Target: a formation energy of -1.15 eV/atom, within 0.10 eV/atom. Candidates: 10 crystals of two elements. Method: LDA in ABINIT, one crystal per run. For each candidate we already have the mean nearest-neighbour distance from previous calculations, as listed here:

| candidate | mean nearest-neighbour distance (Å) |
|---|---|
| VC (P6_3/mmc) | 1.964 |
| NiRh3 (P-6m2) | 2.549 |
| SiO2 (P4_12_12) | 1.602 |
| NiIr3 (P-6m2) | 2.574 |
| AlN (wurtzite) | 1.872 |
| CsSn (Cmcm) | 3.332 |
| BN (P-6m2) | 1.437 |
| V3Au (Pm-3n) | 2.453 |
| MoS2 (R3m) | 2.381 |
| ZrO2 (P4_2/nmc) | 2.069 |

Earlier results for crystals of two elements show that those with a larger mean nearest-neighbour distance mostly have a higher formation energy. We use this to guide the choice of the next candidate.

The calculation for SiO2, our first candidate, returns -3.16 eV/atom. The result falls short, so we pick MoS2, with a larger mean nearest-neighbour distance of 2.381 Å. Its result is -1.10 eV/atom. This is close enough to the target, and the search among the candidates ends here after two runs.